Calculations with PBEsol, carried out in VASP 6.6.1, are used to find the pressure at which Al4As2PN (R3m) has a lattice parameter c of 36.5820 Å, to within 0.0400 Å. At settings other than 0, 3, 6 and 9 GPa, no runs could be done.

Starting at 3 GPa, one obtains 36.8349 Å.
The current result is too high, and pressure usually shortens the lattice parameters. This fixes the side on which the next setting is chosen. At 6 GPa the calculation gives 36.5756 Å.
Since this value satisfies the tolerance, the search terminates after two runs.